Sought is the crystal among 8 crystals of space group P-3m1 with an elastic constant C12 of 92.1 GPa, within 2.0 GPa. The elastic constant C12 is calculated one candidate at a time with r2SCAN+D3(BJ) in the unnamed plane-wave code. Values of mean nearest-neighbour distance already calculated for the candidates are collected in the following table.

\begin{tabular}{lr}
\hline
candidate & mean nearest-neighbour distance (Å) \\
\hline
ZrTeSe & 2.777 \\
AlInCu2O4 & 1.891 \\
ScGaAu2Se4 & 2.453 \\
LuInCu2O4 & 1.912 \\
ScGaAu2S4 & 2.335 \\
ScInCu2O4 & 1.899 \\
PdTeSe & 2.606 \\
ScGaAu2O4 & 2.045 \\
\hline
\end{tabular}

Earlier results for crystals of space group P-3m1 show that those with a larger mean nearest-neighbour distance mostly have a lower elastic constant C12. This is used to guide the choice of candidates.

The first candidate is LuInCu2O4, with an elastic constant C12 of 76.7 GPa.

Too low. A smaller mean nearest-neighbour distance is chosen next, that of AlInCu2O4 (1.891 Å), which yields 92.5 GPa.

The search among the crystals ends here, since this one fulfils the condition.